Finding a target density among crystals of space group Fm-3m

Target density: 5.70 g/cm³, within 0.20 g/cm³. Candidates: 14 crystals of space group Fm-3m. Calculated one by one, r2SCAN, the unnamed code.

Mean atomic mass for all candidates, known beforehand:

| candidate | mean atomic mass (u) |
|---|---|
| WMo3 | 117.9 |
| Cs2InBiBr6 | 106.9 |
| La2TiPtS6 | 71.3 |
| K2NbRuO6 | 36.8 |
| BaZr2PbO6 | 62.3 |
| BaMnF6 | 38.3 |
| Ba2SnPbO6 | 69.7 |
| CaMnF6 | 26.1 |
| Ba2SbPO6 | 52.3 |
| Cs2AlCuCl6 | 56.9 |
| La2TiNiS6 | 57.7 |
| Cs2ZrI6 | 124.3 |
| SrMnF6 | 32.1 |
| Sr2MgTeO6 | 42.3 |

Among crystals of space group Fm-3m, earlier results link a higher mean atomic mass to a higher density in most cases. The choice follows this.

SrMnF6 first. Result: 2.86 g/cm³. This is below the target, so a crystal with a higher mean atomic mass is next: La2TiPtS6, with 71.3 u. It gives 5.58 g/cm³. That matches the target of 5.70 g/cm³. This is the crystal we looked for.